Here is the question. Which of these 12 point defects in crystals that contain nitrogen has a change in volume per atom of 3.43 %, within 0.30 %? We calculate the change in volume per atom one candidate at a time, with TPSS in VASP.

We start from what earlier calculations give us. That is the distance to the site's neighbours of every candidate, listed below.

<table>
<tr><th>candidate</th><th>crystal structure</th><th>defect</th><th>mean distance to neighbours (Å)</th></tr>
<tr><td>TaNbN2</td><td>P-6m2</td><td>25% V</td><td>2.168</td></tr>
<tr><td>NbN</td><td>NiAs type</td><td>25% F</td><td>2.560</td></tr>
<tr><td>MoN</td><td>P6_3mc</td><td>12.5% Sn</td><td>2.304</td></tr>
<tr><td>Hf4N3</td><td>R3m</td><td>16.7% B</td><td>2.308</td></tr>
<tr><td>ZrHfN2</td><td>P-6m2</td><td>25% C</td><td>2.284</td></tr>
<tr><td>Ti4CN</td><td>I-4m2</td><td>O-doped, cell of 30 atoms</td><td>2.105</td></tr>
<tr><td>W2Mo3N5</td><td>P-6m2</td><td>25% Hf</td><td>2.297</td></tr>
<tr><td>TaNb2N3</td><td>P-6m2</td><td>16.7% O</td><td>2.309</td></tr>
<tr><td>Al5Ga3N8</td><td>P3m1</td><td>16.7% Pb</td><td>2.318</td></tr>
<tr><td>InBSbN</td><td>P3m1</td><td>Si-doped, cell of 36 atoms</td><td>1.765</td></tr>
<tr><td>Sc3InN4</td><td>P4/mmm</td><td>Si-doped, −2.4% biaxial strain in the (001) plane, cell of 32 atoms</td><td>2.526</td></tr>
<tr><td>HfTi4N5</td><td>I4/m</td><td>25% Zr</td><td>2.200</td></tr>
</table>

For point defects in crystals that contain nitrogen, a larger distance to the site's neighbours mostly goes with a larger change in volume per atom. That is what earlier results show. So it guides which candidate we pick. The search begins with NbN with 25% F. Its change in volume per atom is 8.12 %. Too high. We move to HfTi4N5 with 25% Zr, whose distance to the site's neighbours is smaller at 2.200 Å. That gives 0.22 %. A linear estimate from the last two points says the distance to the site's neighbours should be about 2.346 Å. The closest remaining candidate is Al5Ga3N8 with 16.7% Pb, with 2.318 Å. Its result is 3.86 %. Draw a straight line through the last two results. It puts the target at a distance to the site's neighbours of about 2.304 Å. Of the crystals left, MoN with 12.5% Sn comes nearest, at 2.304 Å. It gives 3.52 %. That result falls inside the tolerance. The search ends here with this crystal, after four runs.